**Strain along [11-20] under uniaxial stress as a means of setting the volume per atom of Li2TaNbO6 (R-3)**

Using MACE 0.3.16 at the MACE-MPA-0 level, we search for the strain along [11-20] under uniaxial stress at which Li2TaNbO6 (R-3) attains a volume per atom of 11.062 Å³, to within 0.010 Å³. Runs are available exclusively at -1, 0, +1 and +2 %, and no intermediate settings were examined.

At 0 %, the first run returns 11.025 Å³.
The result to date is too low. It is established that stretching a crystal usually gives it more volume, so the search continues with +2 %, for which a value of 11.147 Å³ is obtained.
The last two runs, joined by a straight line, indicate a setting of about +0.6 %. The nearest available choice is +1 %, returning 11.085 Å³.
No admissible setting is found: 0 % and +1 % are neighbouring settings whose results bracket 11.062 Å³, but neither lies within the tolerance. The nearest result, 11.085 Å³, is obtained with +1 %, and a straight line between the two results reaches the target at about +0.6 %.